We want the share of Cl replaced by Br at which TiCl4 (P2/c) has a density of 2.509 g/cm³, to within 0.080 g/cm³. The runs use PBE+D3(BJ) in VASP 6.6.1. The available settings are 0, 37.5, 50, 75 and 100 %. There are no runs at any other setting.

The first calculation, at 75 %, yields 3.788 g/cm³. That is too high, and one run does not tell us which way to go. So a second run at 37.5 %: it gives 3.195 g/cm³. The last step helped but fell short, so 0 % next. It gives 2.540 g/cm³. That is within the tolerance, so the search stops here.